### Dependence of the volume per atom of HfSnPb2O6 (R3m) on strain along [11-20] under uniaxial stress

For HfSnPb2O6 (R3m), the strain along [11-20] under uniaxial stress is sought at which the volume per atom comes to 14.33 Å³, with a tolerance of 0.02 Å³. The runs are PBE calculations performed in VASP. Calculations can be carried out only at -4.5, -3, -1.5 and 0 %.

The search begins at 0 %, where the value is 14.46 Å³.

The current value is too high. It is known that stretching a crystal usually gives it more volume. The search therefore moves to -1.5 %, which yields 14.37 Å³.

The change was in the right direction but insufficient, so the next run is made further on, at -4.5 %. It yields 14.21 Å³.

With the target between the values obtained at -4.5 % and -1.5 %, the next calculation is made at -3 %, yielding 14.28 Å³.

No available setting meets the tolerance. The neighbouring settings -3 % and -1.5 % bracket the target of 14.33 Å³, and of these -1.5 % comes closest, with 14.37 Å³. Interpolating linearly between them gives an estimate of about -2.2 %.